The goal is a volume per atom of 27.0 Å³ for Si7Sn9 (Cm), within 0.1 Å³. We change the biaxial strain in the (001) plane and calculate the volume per atom with LDA, using CP2K. The available settings are 0, +1.2, +2.4 and +3.6 %. No other values can be used.

The search starts at 0 %, with a result of 26.6 Å³.

The value so far is too low. Since stretching a crystal usually gives it more volume, we move to +1.2 %. It gives 26.9 Å³. This is close enough to 27.0 Å³. We stop after two runs.